The question is which of 13 crystals of space group P321 has a lattice parameter a of 5.44 Å, within 0.04 Å. I calculated candidates one at a time using SevenNet-l3i5 in SevenNet. The table below lists the mean atomic mass of each candidate, which was already known.

| candidate | mean atomic mass (u) |
|---|---|
| Zr3Hf3O2 | 105.14 |
| TiGeO4 | 30.75 |
| HfTiO4 | 48.39 |
| Si3SnC2 | 37.83 |
| Si3GeO8 | 23.74 |
| SnSiO4 | 35.13 |
| Mg4Ta2O9 | 40.21 |
| SiCO4 | 17.35 |
| TaNbN2 | 75.47 |
| LiAu2F6 | 57.21 |
| LiCu2F6 | 27.56 |
| Si3Sn2C | 55.61 |
| SiGeO4 | 27.45 |

The choice follows a trend seen earlier among crystals of space group P321, where a higher mean atomic mass mostly goes with a larger lattice parameter a.

I began with SiGeO4 and got 5.17 Å. To bring the value up I chose Mg4Ta2O9, with a higher mean atomic mass (40.21 u). It gives 5.27 Å. The linear estimate from the last two points gives a mean atomic mass of about 61.90 u. Of the remaining crystals, LiAu2F6 comes closest at 57.21 u, with 5.46 Å. That matches the target of 5.44 Å within the tolerance, so this crystal is the one, found after three runs.